Among 11 crystals that contain selenium, we are looking for a maximum zone-centre phonon frequency without LO shift of 259 cm⁻¹, within 9 cm⁻¹, calculating one candidate after another with revPBE+D3(BJ) in CP2K. Here is the mean nearest-neighbour distance of every candidate, as found in earlier calculations.

```
candidate,structure,mean nearest-neighbour distance (Å)
SiSe2,rutile,2.416
Li3InSe2,Cmme,2.467
CdHgTeSe,P3m1,2.700
ZnSe,wurtzite,2.441
Hg5TeSe4,I-4m2,2.689
Cd2PbSe2S,I-4m2,2.659
Cd5TeSe4,I-4m2,2.666
GaInSe2,P-6m2,2.554
Zn2Cd3SeS4,R3m,2.441
Cd2TeSe,R3m,2.685
As2Se3,C2/m,2.544
```

In earlier results for crystals that contain selenium, those with a larger mean nearest-neighbour distance have tended to show a lower maximum zone-centre phonon frequency without LO shift, and we use that to choose the next candidate.

The first candidate is Hg5TeSe4, and it gives 170 cm⁻¹.

Too low. Going to a smaller mean nearest-neighbour distance, we tried GaInSe2 (2.554 Å) and got 298 cm⁻¹.

The value is too high, so we went for Cd2PbSe2S, which has a larger mean nearest-neighbour distance of 2.659 Å. It gives 258 cm⁻¹.

With that, we have found the crystal we wanted, and no further candidates need checking.